### ZrW2 (cubic Laves): biaxial strain in the (001) plane for a specified volume per atom

This search finds the biaxial strain in the (001) plane for which ZrW2 (cubic Laves) reaches a volume per atom of 18.810 Å³, with a tolerance of 0.020 Å³. Runs use EAM in LAMMPS. Only the following settings are available for runs: 0, +0.75, +1.5 and +2.25 %.

Starting at 0 % gives 18.512 Å³. The current value is too low, and stretching a crystal usually gives it more volume. The search therefore moves to +0.75 %. The result there is 18.666 Å³.

The last two runs, joined by a straight line, meet the target at roughly +1.45 %. The next run is at +1.5 %: 18.820 Å³. That meets the target within the tolerance. The search stops here after three runs.